You want to know what biaxial strain in the (001) plane brings the maximum atomic spin moment of Sr2TiRuO6 (P4/mmm) to 0.18 μB, give or take 0.01 μB. I find out with PBEsol in the unnamed code. I can run the calculations at -1.2, 0, +1.2 and +2.4 % and at no other settings.

The first result, at 0 %, is 0.26 μB. Too high so far, and one point does not show which way to move. A second run at -1.2 % gives 0.29 μB. A straight line through the last two runs reaches the target at about +3.2 %. The nearest setting available is +2.4 %, and it gives 0.19 μB. This lies within the tolerance, so I stop the search.